# On the pressure needed for a given minimum optical phonon frequency in Ge2SeS (Pmn2_1)

Which pressure gives Ge2SeS (Pmn2_1) a minimum optical phonon frequency of 41.82 cm⁻¹, within 0.50 cm⁻¹, is determined here by calculations with rVV10 in the unnamed code. Runs could be performed at 0, 1.5, 3 and 4.5 GPa and at no other settings.

At 0 GPa, the first run yields 31.23 cm⁻¹. With the first run placed at the extreme end of the range and its result too low, the search could only move in one direction. 1.5 GPa was therefore tried next, giving 36.85 cm⁻¹. A straight line through the last two runs reaches the target at about 2.8 GPa. The nearest available setting is 3 GPa, which gives 40.56 cm⁻¹. Continuing in the same direction to 4.5 GPa gives 43.22 cm⁻¹, since the last step did not go far enough. In the end, none of the available settings is suitable. The target of 41.82 cm⁻¹ sits between the results of 3 GPa and 4.5 GPa, neither of which is close enough. The best available is 3 GPa, at 40.56 cm⁻¹, while linear interpolation points to about 3.7 GPa.

All of the runs just described appear in the table below, arranged in the order they were performed.

```
pressure (GPa)	min. optical phonon at Γ (cm⁻¹)
0	31.23
1.5	36.85
3	40.56
4.5	43.22
```